# Search over pressure for a target lattice parameter c in SiGe6C5 (Cm)

We search for the pressure at which the lattice parameter c of SiGe6C5 (Cm) reaches 9.49 Å within 0.01 Å, using r2SCAN calculations in the unnamed plane-wave code. The available settings are limited to 0, 4, 8 and 12 GPa.

We start at 0 GPa and obtain 9.60 Å.

The current value is too high. Since pressure usually shortens the lattice parameters, the next run uses 8 GPa and gives 9.47 Å.

We narrow the range between 0 GPa and 8 GPa with a run at 4 GPa, which yields 9.53 Å.

None of the available settings gives a result within the tolerance. The results for the neighbours 4 GPa and 8 GPa enclose the target of 9.49 Å, and 8 GPa lies nearest with 9.47 Å. Interpolating linearly between them gives roughly 6.7 GPa for the target.